### Finding the share of O replaced by P that gives Mg2As2O7 (C2/m) a chosen lattice parameter b

This section searches for the share of O replaced by P that brings the lattice parameter b of Mg2As2O7 (C2/m) to 8.6651 Å, to within 0.0030 Å, using PBE calculations in VASP 6.6.1. Only the settings 0, 4.76, 7.14 and 14.29 % are available for runs.

The search starts at 4.76 %, with a result of 8.6737 Å. The value is above the target, and a single run does not show which way to go. A second run at 0 % gives 8.6752 Å.

That step was in the wrong direction. The next run is at 7.14 %, on the opposite side, and yields 8.6655 Å. This meets the target of 8.6651 Å within the tolerance, and no further runs are needed.